We want the share of Ga replaced by Al at which Ga2CdS4 (I-4) has a band gap of 4.0 eV, give or take 0.1 eV. To find it we run mBJ calculations with VASP. The geometries used here come from an earlier relaxation with r2SCAN. What we have to work with is a fixed set of settings, namely 0, 25, 50, 75 and 100 %.

Our opening run at 75 % yields 3.8 eV.

The value falls short, and with only one point we don't know which way to go. A second run at 25 % gives 3.6 eV.

The last step moved us away from the target, so the next run is at 100 %, on the other side. It gives 4.0 eV.

So we have hit the target of 4.0 eV within the tolerance, and it took three runs in total.